The pressure needed for a given band gap of NaLaSn2O6 (Fm-3m)

For NaLaSn2O6 (Fm-3m), the question is which pressure gives a band gap of 3.091 eV, with a tolerance of 0.040 eV. The runs use r2SCAN in the unnamed plane-wave code. Calculations are available only at 0, 2.5, 5, 7.5 and 10 GPa.

The first run, at 0 GPa, gives 2.512 eV. At the first setting, which lies at the edge of the range, the value was too low. The search continues on the only side left, with 2.5 GPa, and the result is 2.707 eV. A linear estimate from the two latest runs gives about 7.4 GPa. Running at 7.5 GPa, the closest available setting, yields 3.070 eV. The result is within the tolerance, and with that the search is complete after three runs.